Identification of a crystal with a specified band gap among crystals of space group Cmc2_1

The aim is to identify which of 15 crystals of space group Cmc2_1 has a band gap of 1.7 eV, within 0.1 eV. The band gap is calculated for one candidate at a time with r2SCAN in the unnamed plane-wave code.

Earlier calculations provide the mean nearest-neighbour distance for every candidate, as shown below.

| candidate | mean nearest-neighbour distance (Å) |
|---|---|
| Mg2AsN3 | 1.8747 |
| Ge2As2O | 2.0581 |
| Mg2PN3 | 1.7799 |
| ScTaO4 | 1.9512 |
| ZnCd2Te3 | 2.7123 |
| TaVO4 | 1.9318 |
| Ga2BP3 | 2.1069 |
| Mg2SbN3 | 2.0061 |
| NbAlO4 | 1.8260 |
| Si2N2O | 1.6631 |
| Ag5SbS4 | 2.4872 |
| MgZrTiO5 | 1.9460 |
| Ag5PS4 | 2.3624 |
| LaTaSe4 | 2.5910 |
| Cu2SiS3 | 2.1716 |

Among crystals of space group Cmc2_1, a larger mean nearest-neighbour distance has mostly been found together with a smaller band gap in earlier results, and the search is guided accordingly. A first calculation for Mg2PN3 gave a band gap of 4.3 eV. As the last result is too high, Ag5PS4, with a larger mean nearest-neighbour distance (2.3624 Å), was calculated next and gave 1.2 eV. A linear estimate from the last two points places the target near a mean nearest-neighbour distance of 2.2684 Å. The closest remaining candidate is Cu2SiS3, at 2.1716 Å, which yielded 1.5 eV. Joining the last two results by a straight line, the target corresponds to a mean nearest-neighbour distance of approximately 2.0444 Å. The calculation for Ge2As2O, the nearest remaining candidate at 2.0581 Å, gave 1.1 eV. The value obtained for Ge2As2O runs counter to the rule of thumb, indicating that the mean nearest-neighbour distance is not all that matters. The search is therefore continued. To bring the value up, the next pick had a smaller mean nearest-neighbour distance. It was TaVO4, whose mean nearest-neighbour distance was 1.9318 Å, and the result was 1.7 eV. With this result inside the tolerance, the search among the crystals was concluded after five runs.